### Search among crystals that contain silicon for a target transverse speed of sound

To find which of 11 crystals that contain silicon has a transverse speed of sound of 1.8 km/s within 0.1 km/s, I calculated the candidates one by one with SevenNet-0 in SevenNet.

The mean atomic mass of each candidate is already known and is listed in the following table.

<table>
<tr><th>candidate</th><th>structure</th><th>mean atomic mass (u)</th></tr>
<tr><td>Pt2SiGe</td><td>P2_1/m</td><td>122.7</td></tr>
<tr><td>ZrSiO4</td><td>F-43m</td><td>30.6</td></tr>
<tr><td>CaCuSi</td><td>P-62m</td><td>43.9</td></tr>
<tr><td>Cd2SiGeAs4</td><td>I-4</td><td>78.2</td></tr>
<tr><td>ZnAg2SiS4</td><td>I-42m</td><td>54.7</td></tr>
<tr><td>Mg2SiSnO6</td><td>R3</td><td>29.1</td></tr>
<tr><td>ZrVSi4</td><td>P2/c</td><td>42.4</td></tr>
<tr><td>Co2NiPtSi4</td><td>Pm</td><td>60.5</td></tr>
<tr><td>Ni3RuSi4</td><td>R3</td><td>48.7</td></tr>
<tr><td>Ni8Si3Ge5</td><td>Pm</td><td>57.3</td></tr>
<tr><td>NiPtRu2Si4</td><td>Pm</td><td>71.0</td></tr>
</table>

To choose among the candidates, I relied on earlier results for crystals that contain silicon: in these, the transverse speed of sound is mostly lower where the mean atomic mass is higher.

1. For the first candidate, Ni3RuSi4, the calculation gives 2.2 km/s.
2. Since the result exceeds the target, the next candidate has a higher mean atomic mass. I took Co2NiPtSi4 (60.5 u) and obtained 2.6 km/s.
3. Contrary to expectation, Co2NiPtSi4 ends up further from the target, a reminder that the mean atomic mass is not all that counts. I continued from this point. To bring the result down, I turned to NiPtRu2Si4, which has a higher mean atomic mass of 71.0 u. Its result is 2.5 km/s.
4. To bring the result down, I turned to Cd2SiGeAs4, which has a higher mean atomic mass of 78.2 u. Its result is 1.7 km/s.

With this result, the crystal meets the target value 1.8 km/s, and no further candidates were needed.